Matching a wanted effective electron mass among crystals of space group C2

Candidate by candidate, PBEsol calculations in VASP test 12 crystals of space group C2 for an effective electron mass within 0.030 mₑ of 0.967 mₑ.

From earlier calculations, the band gap of each candidate is known. The values are as follows.

\begin{tabular}{lr}
\hline
candidate & band gap (eV) \\
\hline
Li2In2Te3S & 1.382 \\
HfMoO5 & 1.928 \\
Ge2SnO6 & 2.570 \\
ZnHgSnSe2S2 & 0.839 \\
K2SnPbO3 & 1.177 \\
Y2ScAl2GaN6 & 0.988 \\
K2Hg3Pb2S8 & 0.819 \\
Li4YNbO6 & 3.478 \\
Ag6HS2Cl & 0.911 \\
Hf3GeO8 & 4.620 \\
KCuH2O2 & 2.292 \\
Hf3Si2Ge2SnO16 & 3.112 \\
\hline
\end{tabular}

Earlier data on crystals of space group C2 suggest that the band gap and the effective electron mass rise together: a larger band gap mostly comes with a larger effective electron mass. The choice of candidates follows this. The first candidate is ZnHgSnSe2S2, and its effective electron mass comes out at 0.124 mₑ. Since the value lies below the target, we choose Ge2SnO6 for its larger band gap, 2.570 eV. Its result is 0.383 mₑ. Too low. We turn to Li4YNbO6, whose band gap is larger at 3.478 eV, and obtain 0.959 mₑ. This crystal fits the target, and the search finishes after three runs.